The elastic constant C12 of 12 crystals of four elements is calculated one by one with SevenNet-0 in SevenNet until one comes within 3.0 GPa of 142.7 GPa. The table below collects the mean nearest-neighbour distance of the candidates, as found in earlier calculations.

| candidate | structure | mean nearest-neighbour distance (Å) |
|---|---|---|
| Al5SbP2N2 | R3m | 2.11 |
| Li2V3MnO8 | R3m | 1.98 |
| LaYCr2O6 | P4/mmm | 2.10 |
| Mg2GeSnO6 | R3 | 1.98 |
| Zn3CdSeS3 | R3m | 2.41 |
| NaLaHf2O6 | P4/mmm | 2.21 |
| MgZnAl4O8 | F-43m | 1.94 |
| Al3CuAs2Se2 | P-4m2 | 2.45 |
| Na2CrCoO4 | P-3m1 | 2.13 |
| Sr2LiRuO6 | I4/m | 2.06 |
| Na2Ag2TeSe | P4/nmm | 2.92 |
| SrHf2PbO6 | P4/mmm | 2.24 |

Since earlier results for crystals of four elements show that those with a larger mean nearest-neighbour distance mostly have a lower elastic constant C12, the mean nearest-neighbour distance of each candidate offered a guide to where its elastic constant C12 would lie. The first candidate is Zn3CdSeS3, and its elastic constant C12 comes out as 48.2 GPa. The result is too low. Turning to a smaller mean nearest-neighbour distance, the next candidate is MgZnAl4O8 (1.94 Å), which gives 144.4 GPa. The crystal therefore meets the condition, and no further candidates need to be checked.